We want to find the pressure at which TiSe2 (CdI2 type) has a volume per atom of 20.252 Å³, to within 0.040 Å³, using PBE+D3(BJ) calculations in VASP 6.6.1. Calculations are available only at the following settings: 0, 0.5, 1, 1.5 and 2 GPa.

The search opens with a run at 0 GPa, which gives 20.493 Å³. With the result too high, we can rely on a simple physical fact: pressure lowers the volume per atom. The setting that this suggests next is 0.5 GPa, and it gives 20.263 Å³. Since this agrees with 20.252 Å³ within the tolerance, the search is complete after two runs.